Runs in Quantum ESPRESSO with PBE are used to find the biaxial strain in the (10-10) plane at which the band gap of HfTi2Pb3O9 (P-3m1) comes to 2.006 eV, to within 0.009 eV. The choice is restricted to -3, -2, -1 and 0 %.

The search begins at 0 %, which gives 2.181 eV. Since the first run sat at the edge of the available settings and its value was too high, the remaining settings all lie on one side. Of these, −1 % is tried next and gives 2.129 eV.

A straight line through the last two runs reaches the target at about −3.4 %. The nearest available setting, −3 %, gives 2.005 eV. This lies close enough to the target of 2.006 eV, and the search stops after three runs.